At which biaxial strain in the (100) plane does the volume per atom of GaAl3As4 (P2/m) come to 19.424 Å³, within 0.030 Å³? We determine this with PBE in VASP. Only the settings -1, 0, +1 and +2 % are open to calculation.

At -1 %, the first run yields 18.779 Å³.

The current result is too low. It is known that stretching a crystal usually gives it more volume. The search accordingly steps to +1 %, where the value becomes 19.212 Å³.

The last two runs, joined by a straight line, point to about +2.0 %. At +2 %, the nearest available setting, the result is 19.430 Å³.

This is close enough to the target of 19.424 Å³, which ends the search after three runs.

The table below lists every run described above in the order in which it was made.

```
strain (%)  volume per atom (Å³)
-1                        18.779
1                         19.212
2                         19.430
```